Which of 11 crystals of space group P-4m2 that contain selenium reaches a lattice parameter a of 4.27 Å, to within 0.02 Å? Candidates are calculated in turn with PBEsol in GPAW.

The mean atomic mass of each candidate is already known and listed below.

```
candidate  mean atomic mass (u)
HgCdSe2                  117.74
MgHgSe2                   95.71
ZnCdTeSe                  96.09
Li2CrSe2                  44.76
Hg2TeSe                  151.94
Mg2SeS                    39.91
LaNbSe4                   91.28
ZnSnSe2                   85.51
Pb2TeSe                  155.24
Ni2TeSe                   80.99
HfTiSe4                   90.37
```

Within crystals of space group P-4m2 that contain selenium, those with a higher mean atomic mass have mostly shown a larger lattice parameter a in earlier results, and the selection follows this rule.

For Hg2TeSe, the first candidate, the result is 4.49 Å.

With the result above the target, the search moves to a lower mean atomic mass and takes HgCdSe2 (117.74 u), which gives 4.33 Å.

Joining the last two points by a straight line gives about 104.91 u as the mean atomic mass for the target. Among those left, ZnCdTeSe at 96.09 u is nearest, with a result of 4.28 Å.

This crystal meets the target of 4.27 Å, so the search ends after three runs.